Our task is to find the strain along [100] under uniaxial stress that brings the minimum direct gap of Si2GeO6 (C2) to 4.66 eV, within 0.01 eV. Each trial is a calculation with PBE, run in the unnamed plane-wave code. The choice is restricted. Runs are possible at 0, +1, +2 and +3 %, and not at values in between.

Our first run is at 0 %. It yields 4.74 eV. The first setting tried was the outermost one available. The value it produced was too high. Only one direction is left open. The next run uses +2 % and returns 4.69 eV. Drawing a straight line through the last two results, we expect the target near +3.2 %. We run at +3 %, the closest setting available, and obtain 4.66 eV. That is close enough to 4.66 eV, and we can stop here.